**Finding a target density of states near the Fermi level among crystals of space group P4/mmm that contain copper**

We look for a density of states near the Fermi level of 0.32 states/eV per atom, within 0.01 states/eV per atom, among 10 crystals of space group P4/mmm that contain copper. Each candidate is calculated in turn with r2SCAN in GPAW. The crystal structures were relaxed beforehand with PBE, a different method from the one used for these values. Each candidate's mean atomic mass is known beforehand:

```
candidate,mean atomic mass (u)
TiGaCu6,62
CdCuO2,52
BaGa4Cu3,76
Al2CuRh,55
Ta2Cu,142
InCuTe2,108
AlCu,45
CaCuO2,34
Al2CuIr,77
LiScCu2O4,30
```

Among crystals of space group P4/mmm that contain copper, a higher mean atomic mass has mostly gone with a higher density of states near the Fermi level in earlier results. The search uses this to pick candidates.

The first candidate is TiGaCu6, with a density of states near the Fermi level of 0.54 states/eV per atom. Too high, so a lower mean atomic mass is wanted next. LiScCu2O4, with 30 u, gives 0.19 states/eV per atom. From the last two results, a straight line meets the target at a mean atomic mass of roughly 42 u. Among those left, AlCu is nearest with 45 u, and its result is 0.32 states/eV per atom. So this crystal meets the target 0.32 states/eV per atom, and no further candidates need to be checked.